HfSiC2 (P3m1): biaxial strain in the (0001) plane required for a specified minimum direct gap

For HfSiC2 (P3m1), the biaxial strain in the (0001) plane is varied until the minimum direct gap reaches 0.897 eV within 0.005 eV. All runs use PW91 in GPAW. These calculations start from structures relaxed with another method, PBE. The workflow accepts -3, -1.5, 0, +1.5 and +3 % as settings and no others.

The first run, at 0 %, gives 0.941 eV. Too high, but a single run cannot show which way to move. The second run, at +3 %, yields 0.990 eV.

The linear estimate from the last two runs is about -2.7 %. The run at -3 %, the closest available setting, gives 0.898 eV. This value is close enough to the target, and the search stops here.